Question: which of the 8 crystals with the zinc-blende structure reaches a maximum zone-centre phonon frequency without LO shift of 229.0 cm⁻¹, within 8.0 cm⁻¹? It is answered by calculating one candidate at a time with SCAN in GPAW 26.7.0.

The mean atomic mass of each candidate is already known:

```
candidate  mean atomic mass (u)
GaSb                       95.7
BP                         20.9
InAs                       94.9
TaGe                      126.8
CdO                        64.2
InSb                      118.3
SiGe                       50.4
AlSb                       74.4
```

Earlier results for crystals with the zinc-blende structure show that those with a higher mean atomic mass mostly have a lower maximum zone-centre phonon frequency without LO shift. This guides the choice of the next candidate. First comes InSb. Its maximum zone-centre phonon frequency without LO shift is 174.0 cm⁻¹. The result lies below the target, so GaSb, whose mean atomic mass is lower at 95.7 u, is tried. It gives 227.4 cm⁻¹. Since this result meets the target within the tolerance, this crystal is the answer.